**Using the share of Al replaced by Ga to bring the lattice parameter a of AlBPN (P3m1) to a chosen value**

We used VASP with PBE to work out which share of Al replaced by Ga gave AlBPN (P3m1) a lattice parameter a of 3.210 Å, allowing 0.002 Å either way. Only the settings 0, 33.3, 66.7 and 100 % are admissible for the calculations.

The first run, at 66.7 %, gave 3.196 Å.

The value so far was too low. One point could not tell us the direction, so a second run at 100 % was needed, and it gave 3.209 Å.

That was within the tolerance, so we stopped there.